At which biaxial strain in the (0001) plane does NaCoO2 (R-3m) have an in-plane stress of 7.195 GPa, within 0.800 GPa? This is determined with LDA calculations in CP2K. Calculations can be set up at -2, -1, +1 and +2 % and at no other settings.

Run 1 is at -2 %: -8.656 GPa. The value is too low. Since more stretching needs more tensile stress, the next run uses -1 %, which gives -4.209 GPa.

A straight-line estimate gives about +1.6 %. The nearest setting, +2 %, yields 7.711 GPa. The search ends at +2 %: 7.711 GPa meets 7.195 GPa, after three runs.